The aim of this search is a density of states near the Fermi level of 1.446 states/eV per atom within 0.050 states/eV per atom among 12 crystals that contain niobium. The density of states near the Fermi level of each candidate was calculated individually with PBE in Quantum ESPRESSO. The table below gives the volume per atom of every candidate, taken from earlier calculations.

```
candidate,structure,volume per atom (Å³)
SrTiNbSnO6,F-43m,12.8
NbGe2Sn,P3m1,27.9
TaNb2,Fmmm,18.2
Nb2SiC,P4/mmm,14.2
Ta2NbRu3,P4/mmm,16.1
Sr2NbVO6,P4/mmm,12.6
TaNbRu2,P4/mmm,16.1
NbAg3,Cu3Au type,18.3
Ba2NbFeO6,Pmm2,13.8
NbVCN,P4/mmm,10.0
Nb2MoCN2,P-6m2,10.8
ZrNb2CN2,P-3m1,11.4
```

In earlier results for crystals that contain niobium, the ones whose volume per atom is larger mostly have a density of states near the Fermi level that is higher. This trend, which I apply only within crystals that contain niobium, guided the choice.

The first candidate is Ta2NbRu3, whose density of states near the Fermi level comes out as 0.745 states/eV per atom. The value is below the target. Moving to a larger volume per atom, I calculated NbAg3, whose volume per atom is 18.3 Å³, and found 2.170 states/eV per atom. From a linear estimate based on the last two results, the target corresponds to a volume per atom near 17.2 Å³. The closest remaining candidate is TaNb2, with 18.2 Å³. Its result is 1.457 states/eV per atom. This crystal is therefore the one I was looking for.